Calculations with PBE in VASP 6.6.1 are used to track down the pressure at which the mean nearest-neighbour distance of CdHgAsCl (P3m1) comes to 2.611 Å, allowing a margin of 0.001 Å. Because runs can only be performed at 0, 0.5, 1 and 1.5 GPa, the question comes down to choosing among these settings.

The search begins at 0 GPa, where the result is 2.637 Å. So far the result is too high. Physics offers a guide here: pressure usually brings the atoms closer together. Following that hint, the next run uses 0.5 GPa and yields 2.627 Å. Fitting a straight line to the last two points puts the target near 1.30 GPa. At 1.5 GPa, the nearest setting available, the result is 2.611 Å. This is within the tolerance of the target value, so no further runs are needed.